The shear modulus of crystals of the Cu3Au type and the search for a target value

This search looked for a crystal among 8 crystals of the Cu3Au type with a shear modulus of 54.08 GPa, within 3.00 GPa. The shear modulus was computed one candidate at a time, with AM05 in SIESTA.

The table below lists the formation energy of each candidate, taken from earlier calculations.

```
candidate	formation energy (eV/atom)
NaSn3	-0.1232
Cu3Ag	0.0946
NaCd3	-0.0150
Co3Au	0.2329
Ni3Au	0.1440
NaIn3	-0.0917
NaPb3	-0.1271
LiLa3	0.1564
```

Earlier results showed a trend for crystals of the Cu3Au type: those with a higher formation energy mostly had a higher shear modulus. This guided which candidate was tried.

The search began with Co3Au. Its shear modulus came out as 94.11 GPa. Since the result was above the target, I moved to a lower formation energy and took Cu3Ag (0.0946 eV/atom). This gave 52.01 GPa. This was the crystal that was being looked for, so the search ended.